## Matching a target shear modulus within crystals of space group Pm

Which of 8 crystals of space group Pm has a shear modulus of 14.4 GPa, within 2.0 GPa? Shear modulus is calculated one candidate at a time with PET-MAD-S 1.6 in UPET 0.3.1.

From earlier calculations, the candidates have the following volumes per atom.

| candidate | volume per atom (Å³) |
|---|---|
| Al2GaIn5Sb2As6 | 27.7 |
| Zr4GeP7 | 17.1 |
| AlGaIn2SbAs3 | 27.0 |
| CuAg5Sn2 | 18.1 |
| Pd2Te2SeS | 22.0 |
| Cd6TeSe3S2 | 28.6 |
| Hf3TaSi3Ge | 16.7 |
| ZnCd3SeS3 | 24.6 |

The choice is guided by earlier results for crystals of space group Pm: where the volume per atom is larger, the shear modulus is mostly lower.

Beginning with Zr4GeP7, the result is 75.8 GPa.

This is too high, so a crystal with a larger volume per atom is taken next: Al2GaIn5Sb2As6, whose volume per atom is 27.7 Å³. It gives 27.6 GPa.

To bring the result down, Cd6TeSe3S2 was tried, having a larger volume per atom of 28.6 Å³. It gives 15.0 GPa.

This is the crystal sought, found after three runs.